The goal is a band gap of 1.08 eV, within 0.20 eV. We test 9 crystals of space group P6_3mc one by one, using r2SCAN+D4 in the unnamed plane-wave code. Known values of volume per atom from earlier calculations:

```
candidate,volume per atom (Å³)
SiC,10.26
ZnS,19.35
AsH4F,26.50
ZnSe,22.48
CdSe,28.53
MgSe,26.04
H4NF,10.06
GaInSe2,27.21
GaInS2,24.05
```

Earlier results for crystals of space group P6_3mc show that a larger volume per atom mostly goes with a smaller band gap. This guides the choice.

We start with ZnS. It gives 2.79 eV. This is too high, so a crystal with a larger volume per atom is next: MgSe, with 26.04 Å³. It gives 3.38 eV. The result for MgSe moved away from the target, against the rule of thumb. So volume per atom is not all that counts. The search goes on. Since the value is too high, we try CdSe. Its volume per atom of 28.53 Å³ is larger. The result is 1.08 eV. This crystal is the one sought, and the search stops.